The question is at which pressure the minimum direct gap of Sr2HfTiO6 (P4/mmm) reaches 3.018 eV, within 0.008 eV. Calculations with MS2 in VASP 6.6.1 answer it. The geometries come from a prior relaxation with PBEsol. No runs can be made at settings other than 0, 3, 6, 9 and 12 GPa.

The search starts at 0 GPa. The result is 2.914 eV. Run 1 used the outermost setting. The value was below the target. Settings past this end do not exist. The search therefore continues inward with 6 GPa. This run gives 3.002 eV. The last change helped but fell short. The next setting, 9 GPa, lies further in the same direction. It gives 3.041 eV. The settings 6 GPa and 9 GPa are neighbours in the range. The target of 3.018 eV lies between their results. Neither result is within the tolerance. The closer one is 6 GPa, with 3.002 eV. A straight line between the two results reaches the target at about 7.2 GPa.